### Pressure as a handle on the volume per atom of PtSnS4 (P2/m)

So, for PtSnS4 (P2/m), we're looking for the pressure where the volume per atom comes out at 19.46 Å³, within 0.08 Å³. Each run is a PBE+D3(BJ) calculation in the unnamed plane-wave code. Before guessing, remember that the setting can only be 0, 1, 2 and 4 GPa, because those are the runs we are able to do.

Our first run is at 4 GPa, and it returns 18.37 Å³.
Here is the reasoning. The value is too low, and pressure lowers the volume per atom. Following that, we pick 1 GPa and get 19.49 Å³.
Here the result is inside the tolerance, and the search is done after two runs.